For 11 cadmium-doped crystals that contain oxygen, the question is which one reaches a substitution energy of 3.078 eV within 0.200 eV. One candidate after another is calculated with SevenNet-0, using SevenNet. Earlier calculations give the distance to the site's neighbours of each candidate, as listed below.

| candidate | crystal structure | defect | mean distance to neighbours (Å) |
|---|---|---|---|
| Ca3InO | Pm-3m | Cd-doped, cell of 35 atoms | 2.847 |
| Al2GaInO6 | R3 | Cd-doped, cell of 40 atoms | 2.261 |
| Al2SiO5 | Pnma | Cd-doped, cell of 32 atoms | 2.111 |
| YGaO3 | Pnma | Cd-doped, cell of 40 atoms | 2.240 |
| TaNbAl2O8 | Cm | Cd-doped, cell of 36 atoms | 2.234 |
| TiZnO3 | R3c | Cd-doped, cell of 40 atoms | 2.311 |
| AlGa2InO6 | R3 | Cd-doped, cell of 40 atoms | 2.256 |
| InCu3O2 | R-3m | Cd-doped, cell of 24 atoms | 2.339 |
| AlGa3O6 | R3 | Cd-doped, cell of 40 atoms | 2.261 |
| Sc2GaInO6 | R3 | Cd-doped, cell of 40 atoms | 2.294 |
| InGaZnO4 | R3m | Cd-doped, cell of 28 atoms | 2.185 |

Previous results show a trend within cadmium-doped crystals that contain oxygen: a larger distance to the site's neighbours mostly goes with a lower substitution energy. The search uses this to choose.

1. As a starting point, Cd-doped TiZnO3 is calculated, giving a substitution energy of 0.845 eV.
2. This is too low, so a crystal with a smaller distance to the site's neighbours comes next: Cd-doped Al2SiO5, whose distance to the site's neighbours is 2.111 Å. It gives 7.415 eV.
3. Joining the last two results by a straight line gives a distance to the site's neighbours of roughly 2.243 Å for the target. With a distance to the site's neighbours of 2.240 Å, Cd-doped YGaO3 is the closest of those left, and its result is 3.559 eV.
4. A linear estimate puts the target at a distance to the site's neighbours of about 2.256 Å. Of the remaining crystals, Cd-doped AlGa2InO6 is nearest, at 2.256 Å, and it yields 6.429 eV.
5. The rule of thumb fails for Cd-doped AlGa2InO6, whose result moved away from the target, indicating that the distance to the site's neighbours does not account for everything. More candidates follow. Because the last result is too high, Cd-doped Sc2GaInO6 is chosen next for its larger distance to the site's neighbours, 2.294 Å. It yields 3.041 eV.

That crystal meets the target of 3.078 eV, and the search stops here.